This record addresses the following question: at which thickness of a film with (110) faces does the ionisation energy of Li2O (antifluorite) reach 4.792 eV, within 0.010 eV? The answer is determined by calculations with PBE+D3(BJ) in SIESTA. The search is restricted to the computed settings, namely 4.9, 8.2, 11.5 and 14.7 Å.

At 4.9 Å, the initial calculation yields 4.664 eV.

A value that is too low at the outermost setting leaves only one direction open. This was the outcome of the first run, and the search continued with 8.2 Å, which gave 4.796 eV. This is within the tolerance, and the search ends here.